### Locating the biaxial strain in the (0001) plane at which BaTiO3 (R3m) reaches a set density

Question: at which biaxial strain in the (0001) plane does the density of BaTiO3 (R3m) reach 5.999 g/cm³, within 0.020 g/cm³? We answer it with calculations using vdW-DF-cx in SIESTA. The available settings are -2.4, -1.2, 0, +1.2 and +2.4 %. There are no runs at any other setting.

Starting point: -1.2 %, which gives 6.165 g/cm³. The value so far is too high. Since stretching a crystal usually lowers its density, the next setting to try is +1.2 %, on the side that this points to. It gives 5.920 g/cm³. On a straight line through the last two results, the target sits at about +0.4 %. At 0 %, the nearest setting, we get 6.043 g/cm³. So the target of 5.999 g/cm³ is bracketed by the neighbours 0 % and +1.2 %, yet both fall outside the tolerance. That ends the search with no setting found. 0 % is closest, giving 6.043 g/cm³. On a straight line between the two, the target would sit at about +0.4 %.